Selection of crystals that contain gallium by band gap

To find which of 10 crystals that contain gallium came to a band gap of 2.13 eV, within 0.03 eV, candidates were calculated singly in GPAW with PBEsol. The calculations used structures previously relaxed with PBE.

The following table gives the known mean atomic mass of each candidate.

\begin{tabular}{lrr}
\hline
candidate & structure & mean atomic mass (u) \\
\hline
Sc2GaN3 & P-3m1 & 34 \\
Sc2GaN3 & Immm & 34 \\
Ga3In3Sb4As2 & Cm & 99 \\
AlGaBSb3 & P3m1 & 79 \\
Zn2Al3GaO8 & Cm & 29 \\
AlGaIn2As4 & Pmm2 & 78 \\
GaCuPCl & I2\_12\_12\_1 & 50 \\
GaBPN & P3m1 & 31 \\
Ga4BiP3 & Amm2 & 73 \\
GaIn3AsP3 & Imm2 & 73 \\
\hline
\end{tabular}

The choice of candidates followed earlier results for crystals that contain gallium, in which a higher mean atomic mass mostly came with a smaller band gap.

1. The first candidate was Sc2GaN3 (P-3m1), whose band gap came out as 0.73 eV.
2. To raise the value, Zn2Al3GaO8 was calculated next, its mean atomic mass being 29 u and thus lower. The result was 2.12 eV.

The crystal therefore met the requirement, and the search stopped here.